**Finding a target Debye temperature among crystals of three elements**

We search 11 crystals of three elements for one whose Debye temperature equals 330.8 K within 10.0 K. Each candidate in turn gets a calculation with PET-OMat-S in UPET. Each candidate comes with a known mean atomic mass, as listed below:

```
candidate         mean atomic mass (u)
Mn2NiCu (R3m)                     58.0
TiMoSi2 (Pmn2_1)                  50.0
ScNbGa2 (P4/mmm)                  69.3
HfZnO3 (R-3)                      58.4
Si3PbC4 (P3m1)                    42.4
Al6AsP5 (Cm)                      32.6
FeCo2S4 (C2/m)                    43.1
MgCd7Se8 (P3m1)                   90.2
Si3Sn2C3 (Cm)                     44.7
W3Mo2N5 (P-6m2)                   81.3
MnFeCo (P3m1)                     56.6
```

Earlier results for crystals of three elements show that those with a higher mean atomic mass mostly have a lower Debye temperature, and this guides the choice of the next candidate.

We begin with MnFeCo and obtain 555.9 K.

Too high, so we pick a crystal with a higher mean atomic mass, namely MgCd7Se8 at 90.2 u. It yields 191.0 K.

The last two points, on a straight line, place the target near a mean atomic mass of 77.3 u. We choose W3Mo2N5, whose mean atomic mass of 81.3 u comes closest, and obtain 483.8 K.

The search ends here without a match. The results so far, together with the rule that guides the search, place the wanted crystal at a mean atomic mass between 81.3 u and 90.2 u, but none of the untried candidates falls in that range. The closest result is that of MgCd7Se8, at 191.0 K.